Using VASP 6.6.1 with PBE, we locate the share of In replaced by Ga at which In8SbAsP6 (Cm) reaches a density of 4.524 g/cm³ to within 0.020 g/cm³. The available settings are limited to 0, 25, 62.5, 75 and 100 %.

At 0 %, the first calculation yields 4.827 g/cm³. The result at the extreme setting exceeds the target, which leaves settings on a single side. Of these, 25 % is the next to run, and it returns 4.751 g/cm³. A linear estimate from the last two runs places the target near 100 %. We run the closest available setting, 100 %, and obtain 4.394 g/cm³. From a straight line through the two most recent runs, the target lies at roughly 73 %. At 75 %, the closest available setting, we find 4.527 g/cm³. This value is within the tolerance, which ends the search.